**Finding the biaxial strain in the (001) plane that gives AlNi2Cu3 (Pm) a target strain normal to the plane**

The question is at which biaxial strain in the (001) plane the strain normal to the plane of AlNi2Cu3 (Pm) reaches 0.849 %, within 0.100 %. I answered it with EAM calculations in LAMMPS. For this I'm restricted to runs at -2.4, -1.2, +1.2 and +2.4 %.

I started at -1.2 % and got 0.442 %. The result so far is too low, and a crystal that is stretched in a plane usually gets thinner across it. That points to -2.4 %, and the run there gave 0.788 %. That falls inside the tolerance, and the search took two runs in total.